This study searches 14 crystals of two elements for a Young's modulus of 71.99 GPa within 7.00 GPa. Each candidate is evaluated in turn with CHGNet 0.3.0 as implemented in the chgnet package. The candidates are listed below together with their mean nearest-neighbour distance, as obtained in earlier calculations.

```json
[
  {"candidate": "AuPd3 (Cmmm)", "mean nearest-neighbour distance (Å)": 2.8241},
  {"candidate": "MgTe (zinc blende)", "mean nearest-neighbour distance (Å)": 2.8176},
  {"candidate": "AlRh (CsCl type)", "mean nearest-neighbour distance (Å)": 2.6025},
  {"candidate": "TaN (rock salt)", "mean nearest-neighbour distance (Å)": 2.2134},
  {"candidate": "GeO2 (P4_12_12)", "mean nearest-neighbour distance (Å)": 1.7645},
  {"candidate": "MnF2 (rutile)", "mean nearest-neighbour distance (Å)": 2.1425},
  {"candidate": "WSi2 (P6_222)", "mean nearest-neighbour distance (Å)": 2.5583},
  {"candidate": "Mg2Pb (antifluorite)", "mean nearest-neighbour distance (Å)": 3.0069},
  {"candidate": "GeC (zinc blende)", "mean nearest-neighbour distance (Å)": 1.9940},
  {"candidate": "AlN (wurtzite)", "mean nearest-neighbour distance (Å)": 1.9025},
  {"candidate": "InN (wurtzite)", "mean nearest-neighbour distance (Å)": 2.1866},
  {"candidate": "CO2 (P4_12_12)", "mean nearest-neighbour distance (Å)": 1.3768},
  {"candidate": "YHg (CsCl type)", "mean nearest-neighbour distance (Å)": 3.2315},
  {"candidate": "Fe3Ge (Cu3Au type)", "mean nearest-neighbour distance (Å)": 2.5463}
]
```

Previous results for crystals of two elements reveal an inverse correlation: those with a larger mean nearest-neighbour distance mostly exhibit a lower Young's modulus. This informs the order of evaluation.

YHg is calculated first and gives 24.86 GPa. Since the result lies below the target, the next candidate should have a smaller mean nearest-neighbour distance. The choice is AuPd3 (2.8241 Å), giving 51.11 GPa. The last two results, joined by a straight line, point to a mean nearest-neighbour distance of about 2.5000 Å. Among the candidates left, Fe3Ge is nearest, with 2.5463 Å, and gives 57.83 GPa. A straight line through the last two results places the target at a mean nearest-neighbour distance of about 1.9609 Å. Of the remaining candidates, GeC (1.9940 Å) comes closest and gives 73.25 GPa. Agreement with 71.99 GPa is achieved within the tolerance, identifying this crystal as the one sought.